## Search among crystals of space group C2/c for a given electronic permittivity

The search covers 10 crystals of space group C2/c and looks for an electronic permittivity of 5.5 within 0.1. Each candidate is calculated in turn with PBEsol in VASP. Each candidate's band gap, as obtained in earlier calculations, is given here.

| candidate | band gap (eV) |
|---|---|
| BiSbO4 | 2.7 |
| MgSiO3 | 4.6 |
| Si2SnO6 | 3.2 |
| Li2CO3 | 5.0 |
| Cd2P3I | 1.1 |
| CO2 | 6.9 |
| LiNbO3 | 3.6 |
| SrC2S2N2 | 3.7 |
| BaS2 | 1.5 |
| CaC2 | 1.7 |

Earlier results for crystals of space group C2/c indicate that those with a larger band gap mostly have a lower electronic permittivity, and the search uses this. First, LiNbO3 is calculated. Its electronic permittivity is 4.3. To raise the result, BiSbO4 is tried, with a smaller band gap of 2.7 eV. It gives 5.6. The crystal therefore meets the target 5.5, which completes the search.